A search among crystals that contain nitrogen for a given Young's modulus

To find a crystal among 10 crystals that contain nitrogen whose Young's modulus equals 189.06 GPa within 5.00 GPa, we calculated the Young's modulus candidate by candidate using PET-OMAD-S in UPET. The candidates and their formation energy, taken from earlier calculations, are summarised in the following table.

| candidate | formation energy (eV/atom) |
|---|---|
| Sr6BiSbN2 (Fm-3m) | −0.985 |
| Y2AlInN4 (P2/m) | −1.106 |
| AlBN2 (R3m) | −1.057 |
| MgSiN2 (P3m1) | −0.956 |
| Y2Ga3InN6 (P31m) | −0.706 |
| YScAlN3 (Cc) | −1.635 |
| Al3GaPN3 (P3m1) | −0.839 |
| Zn2Ge2N3Cl3 (R3) | −0.337 |
| In3P2N (I-4m2) | −0.030 |
| YAl6GaN8 (Pm) | −1.302 |

Since earlier results for crystals that contain nitrogen show that a lower Young's modulus is mostly found where the formation energy is higher, the search was directed accordingly. The initial calculation, for Y2Ga3InN6, gives 115.39 GPa. As the value lies below the target, the search continued with AlBN2, which has a lower formation energy of −1.057 eV/atom and gives 371.59 GPa. Going by a linear estimate through the last two results, the target lies at a formation energy near −0.807 eV/atom. Among the remaining crystals, Al3GaPN3 is closest with −0.839 eV/atom, and it gives 186.24 GPa. The search concludes with Al3GaPN3, whose value of 186.24 GPa lies within the tolerance, after three runs.